## Selection among crystals that contain silicon by refractive index

This memo records a search among 13 crystals that contain silicon for a refractive index of 2.6 within 0.1, calculating one candidate at a time with PBEsol in VASP. Candidate band gaps from earlier calculations are tabulated below.

```
candidate,structure,band gap (eV)
Mg2SiGeO6,C2/m,3.62
Ti3SiO8,Cmmm,1.53
SiP2O7,P6_3/m,6.00
KAlSiO4,P6_3,4.53
SiGeSnN4,Cc,1.55
Mg2SiO4,Pnma,4.71
KSrSiO3F,P-6m2,2.92
ZnSiCS,P3m1,1.28
Si2P2O,Cmc2_1,1.25
ScInSi2O7,C2,3.59
Si2N2O,Cmc2_1,4.94
GaSiO3,P-31m,3.75
K2SiF6,Fm-3m,7.46
```

The choice of candidate follows a trend seen in earlier results for crystals that contain silicon. There, a larger band gap mostly comes with a lower refractive index. Candidate 1: SiP2O7. Result: 1.6. The result is below the target, so the next candidate has a smaller band gap: SiGeSnN4, at 1.55 eV. It gives 2.4. The last value is too low. Moving to a smaller band gap, the next candidate is Si2P2O, with 1.25 eV. It gives 2.8. Since the value exceeds the target, Ti3SiO8 is chosen next for its larger band gap of 1.53 eV. Result: 2.6. This crystal is the one sought. The search is complete.